**Search over share of Br replaced by Cl for a target band gap in Cd3Br4F2 (I4/mmm)**

This section determines the share of Br replaced by Cl at which Cd3Br4F2 (I4/mmm) has a band gap of 2.147 eV, within 0.030 eV, using PBEsol in the unnamed code. Only the following settings are available for the runs: 0, 25, 50, 75 and 100 %.

With the first setting, 25 %, the value is 1.932 eV. This is below the target, and one run does not show which way to go, so a second run is made at 0 %. It gives 1.744 eV. The last two runs, joined by a straight line, point to about 54 %. Taking the nearest setting, 50 %, gives 2.136 eV. That is close enough to 2.147 eV, so the search stops after three runs.